This entry searches 11 crystals of space group Cm for a band gap of 2.004 eV within 0.080 eV, calculating one candidate at a time by LDA in CP2K. Earlier calculations give the following values of formation energy for the candidates.

```
candidate	formation energy (eV/atom)
Al5GaP4N2	-0.7127
Mg3ZnTe4	-0.7030
AlGa4As3P2	-0.3999
Mg3GeO4	-2.3185
Ga3InAsP3	-0.3314
Ga3InSb3As	-0.1568
GaSb11	0.0338
MgCdSeS	-0.9443
Ge2BiSbTe4Se	-0.0742
Al2B3PN4	-0.9385
AlInO3	-2.4313
```

Earlier results for crystals of space group Cm show that those with a higher formation energy mostly have a smaller band gap, and I use this to guide the choice.

1. The first candidate is Mg3ZnTe4, and its band gap comes out as 1.636 eV.
2. The result stays under the target, so the next candidate should have a lower formation energy. For MgCdSeS, with -0.9443 eV/atom, I get 1.354 eV.
3. Contrary to the rule of thumb, MgCdSeS lands further from the target. The formation energy evidently does not decide everything, and the search goes on. Since the result lies below the target, I choose a candidate with a lower formation energy. It is Mg3GeO4 (-2.3185 eV/atom), and the result is 2.026 eV.

So this is the crystal the search was meant to find.